Calculations with PBE in VASP were used to find the biaxial strain in the (010) plane at which the minimum direct gap of CaCO3 (Pnma) is 4.681 eV, within 0.005 eV. The setting can only take the values -1, 0, +1 and +2 %.

I began at 0 % and got 4.715 eV. Too high. With a single point the direction is unknown, so a second run at +2 %: 4.640 eV. A straight line through the last two runs hits the target at about +0.9 %. The nearest available setting is +1 %, which gives 4.678 eV. The target was 4.681 eV, and this result is within the tolerance, which ends the search.